The goal is a uniaxial stress of −1.2 GPa for GaAlAs2 (P-4m2), within 0.1 GPa. We vary the strain along [100] under uniaxial stress and calculate with LDA in CP2K 2026.2. Calculations are available only at -1, -0.5, +0.5 and +1 %.

A first run at +0.5 % yields 0.6 GPa. The current result is too high. It is known that more stretching needs more tensile stress. The search therefore moves to −0.5 %, which gives −0.6 GPa. A straight line through the last two points meets the target near −1.00 %. We take −1 %, the nearest setting, which gives −1.2 GPa. The result lies within the tolerance. The search ends after three runs.